This search runs through 13 crystals that contain platinum one at a time, calculating the maximum atomic spin moment with PBEsol in GPAW 26.7.0, until one gives 3.075 μB within 0.090 μB.

Earlier calculations give the mean nearest-neighbour distance of each candidate:

```
candidate   structure  mean nearest-neighbour distance (Å)
MnNi2Pt          Pmm2                                 2.53
Co2NiPt          Cmmm                                 2.53
CoNi2Pt          Pmm2                                 2.50
Co2PtRh          P3m1                                 2.54
Ni4Cu5Pt       P4/mmm                                 2.44
Fe5Co3Pt2      P4/mmm                                 2.49
Co5CuPt2         P3m1                                 2.50
Co2PtGe       Heusler                                 2.54
Mn2Pt2SnSb        R3m                                 2.64
FeNiPdPt         P2/m                                 2.62
MnInNiPt        F-43m                                 2.67
Mn2FeCu4Pt       Pmm2                                 2.56
Fe3Pt2Re3        Amm2                                 2.54
```

Earlier results for crystals that contain platinum show that those with a larger mean nearest-neighbour distance mostly have a larger maximum atomic spin moment. This guides the choice of candidates.

Run 1: Co2NiPt, with a maximum atomic spin moment of 1.710 μB. The value is too low. The candidate FeNiPdPt has a larger mean nearest-neighbour distance, 2.62 Å, and its result is 2.946 μB. A straight line through the two latest results gives a mean nearest-neighbour distance of about 2.63 Å. Mn2Pt2SnSb comes nearest with 2.64 Å, and its result is 3.576 μB. No match was found in this search. Based on the computed values and the rule used to pick candidates, the crystal sought should have its mean nearest-neighbour distance between 2.62 Å and 2.64 Å. The untried candidates all lie outside this range. FeNiPdPt came closest, with 2.946 μB.